Ti2CN (P3m1), uniaxial stress. Want 5.975 GPa, within 1.000 GPa. Will scan strain along [0001] under uniaxial stress. PBE calculations in GPAW. Settings are limited to -2.4, -1.2, +1.2 and +2.4 %. Other values cannot be run.

Run 1, at -2.4 %, gives -11.026 GPa. Value too low at this point. More stretching needs more tensile stress, so we try +1.2 % next. The run gives 5.306 GPa. That is within the tolerance. We stop here.